Thickness of a film with (100) faces as a means of setting the electron affinity of Al5AsP4 (I-4)

For Al5AsP4 (I-4), the question is which thickness of a film with (100) faces brings the electron affinity to 4.477 eV, within 0.004 eV. This is answered by calculations with revPBE in VASP 6.6.1. Prior to these calculations, the structures were relaxed with PBE. Runs are limited to 4.4, 8.8, 13.2 and 17.6 Å, and no intermediate settings are available.

At 8.8 Å, the starting point, the result is 4.524 eV. This is too high, and a single run does not show which way to go, so a second run is made at 4.4 Å. It gives 4.540 eV. The direction was wrong, so the search continues on the other side, at 13.2 Å. It yields 4.475 eV. With this, the target of 4.477 eV is met within the tolerance, and the search stops here.

The table below gives the complete set of runs described here, in chronological order.

```
thickness (Å)  electron affinity (eV)
8.8                             4.524
4.4                             4.540
13.2                            4.475
```